# Adjustment of biaxial strain in the (0001) plane to reach a chosen density of states near the Fermi level for PdGeO2 (R-3m)

The aim is to find the biaxial strain in the (0001) plane that brings the density of states near the Fermi level of PdGeO2 (R-3m) to 0.590 states/eV per atom within 0.005 states/eV per atom, using PBEsol calculations performed in GPAW. The available runs are restricted to the settings -2.4, -1.2, 0, +1.2 and +2.4 %.

A first calculation at 0 % gives 0.625 states/eV per atom. This is above the target, and a single run does not show in which direction to move. A second run is therefore made at -1.2 %. It gives 0.653 states/eV per atom. A linear estimate from the last two runs places the target near +1.5 %. The closest setting available, +1.2 %, yields 0.605 states/eV per atom. The last two results, joined by a straight line, reach the target at roughly +1.9 %. At +2.4 %, the nearest available setting, the result is 0.587 states/eV per atom. This meets the target within the tolerance, and the search is concluded.